We want the strain along [010] under uniaxial stress at which Cd4TeSe2S (Pmm2) has a mean nearest-neighbour distance of 2.6308 Å, to within 0.0004 Å. The runs below use PBEsol in VASP. Only the settings -2, -1, 0, +1 and +2 % can be used here, so any value in between has to be judged from these runs.

Starting at 0 %, we obtain 2.6272 Å. At this point the result is too low. It is known that stretching a crystal usually moves its atoms apart. Following that, the next run uses +1 %, and the value there is 2.6293 Å. Drawing a straight line through the last two results, the target falls at about +1.7 %. The nearest setting we can use is +2 %. It gives 2.6307 Å. This falls inside the tolerance, so no further runs are needed. In total the search took three runs.